## Finding the biaxial strain in the (001) plane that gives Pb8SeS7 (P2/m) a chosen in-plane stress

Using PBEsol in VASP 6.6.1, we look for the biaxial strain in the (001) plane that brings the in-plane stress of Pb8SeS7 (P2/m) to 0.6 GPa, within 0.1 GPa. You may choose only among -1.5, -0.75, +0.75 and +1.5 %, since no other settings can be run.

The first run, at +1.5 %, gives 1.2 GPa.

To correct a value that is too high, we use the fact that more stretching needs more tensile stress. This leads to +0.75 %, and the run gives 0.6 GPa.

Since this is close enough to 0.6 GPa, the search is complete.